# Finding the pressure that gives NaN3 (R-3m) the wanted band gap

The question is at which pressure the band gap of NaN3 (R-3m) comes to 5.13 eV, within 0.01 eV. It is settled by HSE06@PBE calculations run in GPAW 26.7.0. Relaxation was done separately, with r2SCAN, ahead of these calculations. We can run at 0, 1.5, 3 and 6 GPa, nothing in between.

The first run, at 0 GPa, gives 5.29 eV.

Since the first run was at the end of the range and already came out too high, the search can move in one direction only. 3 GPa gives 5.13 eV. Target reached within the tolerance after two runs, so no further runs are needed.